Which of 14 crystals that contain titanium has a mean nearest-neighbour distance of 1.9292 Å, within 0.0200 Å? The mean nearest-neighbour distance is calculated with LDA in Quantum ESPRESSO for one candidate at a time. For all candidates, the mean atomic mass is already available, as listed below.

| candidate | mean atomic mass (u) |
|---|---|
| HfTi3B8 (P6/mmm) | 34.05 |
| TiFe2O4 (spinel) | 31.94 |
| ZrTi3O8 (Pm) | 30.23 |
| Ti2AlRu (P4/mmm) | 55.95 |
| BaTiO3 (Amm2) | 46.64 |
| TiTaCN (P4/mmm) | 63.71 |
| Ti2VCN2 (I4/mmm) | 31.12 |
| Hf3Ti2SiC6 (P31m) | 60.95 |
| Hf4TiN5 (I4/mmm) | 83.19 |
| ZrTi3N4 (Cmmm) | 36.36 |
| TiCrCN (P4/mmm) | 31.47 |
| TiNiSi (Pnma) | 44.88 |
| La2TiFeS6 (Fm-3m) | 57.39 |
| TiCoSi (Pnma) | 44.96 |

For crystals that contain titanium, earlier results indicate that the mean atomic mass and the mean nearest-neighbour distance mostly rise together: a higher mean atomic mass tends to accompany a larger mean nearest-neighbour distance. The choice of candidates follows this.

The calculation for Hf3Ti2SiC6, taken first, yields 2.0307 Å. The result lies above the target. The search therefore moves to Ti2AlRu, whose mean atomic mass is lower at 55.95 u, and obtains 2.6358 Å. Contrary to the rule of thumb, Ti2AlRu lies further from the target than the previous candidate. Other factors besides the mean atomic mass evidently matter, and the search goes on. To bring the value down, the next candidate is ZrTi3O8, with a lower mean atomic mass of 30.23 u. Its result is 1.8424 Å. A straight line through the last two results places the target at a mean atomic mass of about 33.04 u. Of the remaining candidates, HfTi3B8 comes closest with 34.05 u, and it gives 1.9400 Å. This crystal fulfils the condition, which concludes the search.